Which of 11 crystals that contain niobium has a refractive index of 2.559, within 0.020? The refractive index is calculated with PBE in VASP, one candidate at a time. From previous calculations, the minimum direct gap of every candidate is known. The table lists them.

\begin{tabular}{lr}
\hline
candidate & minimum direct gap (eV) \\
\hline
K2TaNbO6 (R3m) & 2.278 \\
YNbO4 (C2/c) & 3.777 \\
LuNbO4 (P2\_1) & 2.996 \\
NbCu3Se2S2 (Cmm2) & 1.905 \\
NbCu3Se4 (P-43m) & 1.811 \\
LiNbO3 (R3c) & 3.559 \\
KNbO3 (Amm2) & 3.069 \\
ScNbN2O (Cmmm) & 1.541 \\
NbTl3Se4 (I-43m) & 2.112 \\
Na2TaNbO6 (Pmm2) & 2.158 \\
Na3NbO8 (I-42m) & 2.818 \\
\hline
\end{tabular}

The choice is guided by a trend seen earlier for crystals that contain niobium: those with a larger minimum direct gap tend to have a lower refractive index. Candidate one is YNbO4, and it gives 2.183. Too low, so the next pick has a smaller minimum direct gap. That is Na3NbO8, at 2.818 eV, and it comes out at 1.669. The value for Na3NbO8 drifted away from the target despite its minimum direct gap. So minimum direct gap is not all that matters, and the search carries on. Since the value falls short, we turn to ScNbN2O, with a smaller minimum direct gap of 1.541 eV. The result is 2.554. That matches 2.559 closely enough, so this crystal is the one.